In this exercise we search among 15 crystals of space group R-3m for one whose maximum zone-centre phonon frequency without LO shift is 272 cm⁻¹ within 20 cm⁻¹. Each candidate is calculated in turn with PET-OMat-S in UPET 0.3.1. We begin with the mean atomic mass, already known for each candidate and collected in the table.

```
candidate    mean atomic mass (u)
AgAuPb6                    193.50
Ga6AgAu                     90.40
Ni2Cu2Ir                    87.34
Ta4Fe2IrOs                 152.24
Ca2Hg3Ge                   125.76
Hf3Nb2N5                    79.13
GeBi2Te2Se2                129.10
LuOF                        69.99
TiPtN2                      67.74
Li3PdRu3O8                  37.23
InBiTe2                    144.75
Ge2SeS                      64.07
Y2ScAlN4                    38.22
NbCr4C5                     36.09
Li4InAgGe2                  49.46
```

For crystals of space group R-3m, earlier results indicate that mean atomic mass and maximum zone-centre phonon frequency without LO shift mostly run against each other. A higher mean atomic mass tends to mean a smaller value of maximum zone-centre phonon frequency without LO shift, and we let this steer the search.

For LuOF, our first candidate, the result is 496 cm⁻¹. We are above the target and therefore move to a higher mean atomic mass. For Ca2Hg3Ge, at 125.76 u, we find 161 cm⁻¹. Joining the last two results by a straight line, we expect the target near a mean atomic mass of 107.28 u. The closest remaining candidate is Ga6AgAu, at 90.40 u, which yields 161 cm⁻¹. This is too low, so we turn to a crystal with a lower mean atomic mass: Hf3Nb2N5, whose mean atomic mass is 79.13 u. It gives 530 cm⁻¹. From a linear estimate through the last two results, the target should lie at a mean atomic mass near 87.01 u. Of the candidates still open, Ni2Cu2Ir at 87.34 u is nearest. It gives 266 cm⁻¹. This is the crystal we were looking for, and it took five runs to find it.